Calculations with PET-OMAD-S (UPET) are used to find the share of H replaced by I that brings the lattice parameter a of LiH (rock salt) to 5.742 Å, within 0.070 Å. Calculations are available only at the following settings: 0, 25, 75 and 100 %.

Starting at 100 %, the calculation returns 5.898 Å. With the first result, obtained at the end of the range, exceeding the target, the remaining candidates all lie on one side. 75 % follows and yields 5.714 Å. The setting 75 % yields 5.714 Å, which satisfies the target of 5.742 Å. Two runs were needed. The interpolated setting for exactly 5.742 Å is about 78.8 %.